Biaxial strain in the (001) plane and the mean nearest-neighbour distance of FeCo2NiB2 (Cm)

The aim is to find the biaxial strain in the (001) plane at which the mean nearest-neighbour distance of FeCo2NiB2 (Cm) reaches 2.1248 Å, within 0.0003 Å. This is determined by calculations with PET-OMat-S in UPET 0.3.1. No settings other than -1, 0, +1 and +2 % are accessible to calculation.

The first run, at 0 %, gives 2.1197 Å.

At this stage the result was too low. It is known that stretching a crystal usually moves its atoms apart. Accordingly, the search moved to +1 %, where the calculated value was 2.1240 Å.

The last step went the right way but not far enough, so the next run is made further on, at +2 %. It gives 2.1248 Å.

This result lies within the tolerance, and the search ended.